At what strain along [100] under uniaxial stress does the volume per atom of Nb6C5 (C2/m) come to 12.251 Å³, within 0.020 Å³? The runs below, done with PBE in SIESTA, answer this. I should say that runs are possible at -2.4, -1.2, 0, +1.2 and +2.4 % and at nothing in between.

I started at 0 %, which gave 12.334 Å³.
The value so far is too high. Since stretching a crystal usually gives it more volume, the next setting belongs on the side that corrects this, so I tried -2.4 %, which gives 12.179 Å³.
A linear estimate from the last two runs gives about -1.3 %. The next run was therefore at -1.2 %, the nearest available setting, with a result of 12.255 Å³.
That meets the target within the tolerance, so there was no need to go further. In all, the search used three runs.